This study seeks the biaxial strain in the (001) plane that brings the volume per atom of HfTa2C3 (Immm) to 11.963 Å³, within 0.020 Å³, by means of SevenNet-l3i5 calculations with SevenNet. Runs could be performed exclusively at 0, +0.75, +1.5 and +2.25 %, and no intermediate settings were considered.

A first calculation is made at 0 %, giving 11.621 Å³. The current value is too low. As stretching a crystal usually gives it more volume, the appropriate next setting is +1.5 %, for which the calculation returned 11.839 Å³. A straight line through the last two runs reaches the target at approximately +2.35 %. The nearest available setting, +2.25 %, gives 11.950 Å³. The result agrees with the target of 11.963 Å³ within the tolerance, which concludes the search.

For reference, the complete sequence of runs is given in the following table.

```
strain (%)	volume per atom (Å³)
0	11.621
1.5	11.839
2.25	11.950
```